### Finding the strain along [0001] under uniaxial stress at which ZnS (R3m) attains a chosen volume per atom

At what strain along [0001] under uniaxial stress does ZnS (R3m) reach a volume per atom of 19.69 Å³, within 0.01 Å³? I addressed this with a series of PET-MAD-S 1.6 calculations in UPET. Calculations can be carried out only at the following settings: -1, -0.5, 0, +0.5 and +1 %.

The first run, at 0 %, gave 19.59 Å³.
It is known that stretching a crystal usually gives it more volume. As my value so far was too low, I moved to +1 %, where the calculation gave 19.69 Å³.
This lies within the tolerance around the target of 19.69 Å³, so I ended the search after two runs.